# Search over strain along [100] under uniaxial stress for a set uniaxial stress of MnAlGe (P4/nmm)

At what strain along [100] under uniaxial stress does the uniaxial stress of MnAlGe (P4/nmm) reach 0.6 GPa, within 0.1 GPa? To be settled by PET-OMat-S calculations in UPET. The available settings are -1, -0.5, +0.5 and +1 %. No runs are possible between or beyond them.

First run at -0.5 %: -0.6 GPa. +0.5 % next, because the value is too low and more stretching needs more tensile stress. Result: 0.5 GPa. Inside the tolerance, so search finished. Total: two runs.